# Finding a crystal with a set band gap among crystals that contain arsenic

Candidates: 16 crystals that contain arsenic. Wanted: a band gap of 0.67 eV, allowing 0.08 eV. Each is calculated in turn with WC in FLEUR. The crystal structures used here come from relaxations done with LDA. Candidates with their known mean atomic mass:

```
candidate           mean atomic mass (u)
In3SbAsP (Imm2)                     95.4
InAs (zinc blende)                  94.9
GaAlAs2 (P-4m2)                     61.6
OsAs2 (Pnnm)                       113.4
In3AsP2 (P3m1)                      80.2
Ba2TaAsO6 (Fm-3m)                   62.7
In4AsP3 (Pmm2)                      78.4
SrAgAs (P6_3/mmc)                   90.1
Mg4As2Se (P4/mmm)                   46.6
NaYAsBr (R3m)                       66.7
RuAs2 (Pnnm)                        83.6
Ga3SbAsP (Imm2)                     72.8
TaReWAsP2 (Cm)                     114.6
TaWMoAsP2 (Cm)                      99.6
CaAgAs (P6_3/mmc)                   74.3
Al3AsP2 (P3m1)                      36.3
```

Earlier results for crystals that contain arsenic show that those with a higher mean atomic mass mostly have a smaller band gap. Used this to choose the next candidate.

Started with NaYAsBr. Its band gap comes out at 1.93 eV. Since the last result is too high, tried OsAs2 (a higher mean atomic mass, 113.4 u) and got 0.66 eV. Match found: this is the crystal that was looked for. Search closed.